# Adjustment of share of Cl replaced by Br toward a set band gap for AcClO (P4/nmm)

The band gap of AcClO (P4/nmm) was to be brought to 6.31 eV, within 0.02 eV, by choosing the share of Cl replaced by Br. Each run used PBE0 in VASP 6.6.1. Structure relaxation had been done earlier with r2SCAN. Runs were possible only at 0, 25, 50, 75 and 100 %.

At 50 %, the first run gave 6.41 eV.

Too high, but one point did not fix the direction. A second run at 100 % gave 6.20 eV.

The last two results, joined by a straight line, pointed to about 74 %. The nearest setting was 75 %, which gave 6.30 eV.

That met the target of 6.31 eV within the tolerance, which closed the search.